**Picking out one of the crystals that contain antimony by its estimated Vickers hardness**

Which of these 10 crystals that contain antimony has an estimated Vickers hardness of 2.89 GPa, within 0.10 GPa? I calculated the estimated Vickers hardness one candidate at a time with PET-OMat-S in UPET.

The table lists the formation energy of each candidate, known from previous calculations.

```
candidate,structure,formation energy (eV/atom)
AlGa5Sb2As4,P1,-0.2704
Ga3In2Sb3As2,Cm,-0.1570
AlGa2InSb4,Cm,-0.1242
AlIn2Sb3,P3m1,-0.1075
AlIn2Sb2P,P3m1,-0.1585
Ga6SbAs5,Cm,-0.2806
In6Sb5As,Cm,-0.1258
Al4Ga2Sb3As3,Pm,-0.2510
In3Sb2P,I-4m2,-0.1153
AlGa4Sb3As2,R3m,-0.1896
```

Guide for the choice: in earlier results for crystals that contain antimony, those with a higher formation energy mostly have a lower estimated Vickers hardness.

The first run is for AlGa4Sb3As2: 4.55 GPa.

The result is above the target, so the next candidate should have a higher formation energy. AlIn2Sb3 has -0.1075 eV/atom and comes out at 2.89 GPa.

So this crystal is the one, and no further candidates need checking.